At what number of layers does the minimum direct gap of MoSe2 (P6_3/mmc) reach 1.541 eV, within 0.004 eV? We answer this with WC calculations in GPAW. We did not relax the structures with the same method. That step was done with PBE+D3(BJ). The calculations can be done at 1, 2, 3 and 5 layers. No other settings are available.

The first run, at 2 layers, gives 1.499 eV. This is below the target. One point alone shows no direction, so we add a run at 3 layers. It gives 1.475 eV. The last change went the wrong way. So we switch sides and run at 1 layer. The result is 1.541 eV. This is close enough to the target of 1.541 eV, and we stop after three runs.